## Selecting among crystals of two elements by band gap

We search 9 crystals of two elements for one with a band gap of 4.11 eV. A deviation of up to 0.20 eV is accepted. Each candidate is calculated in turn with r2SCAN+SOC in VASP.

The mean nearest-neighbour distance of every candidate is known from earlier calculations. It is shown below.

```
candidate           mean nearest-neighbour distance (Å)
PbSe (rock salt)                                 3.0782
NbTe (NiAs type)                                 2.8217
BeTe (zinc blende)                               2.4525
NbS (NiAs type)                                  2.5360
InRh (CsCl type)                                 2.7798
HfO2 (fluorite)                                  2.1793
MgTe (zinc blende)                               2.7982
MgO (wurtzite)                                   1.9684
PbTe (CsCl type)                                 3.4472
```

Earlier results for crystals of two elements help here. In them, mean nearest-neighbour distance and band gap mostly move in opposite directions. The choice of candidate follows from this. First, NbS is calculated. Its band gap is 0.00 eV. The result is too low. The search moves to a smaller mean nearest-neighbour distance. The next candidate is MgO, at 1.9684 Å. It yields 4.23 eV. This crystal meets the target within the tolerance. No further candidates are needed.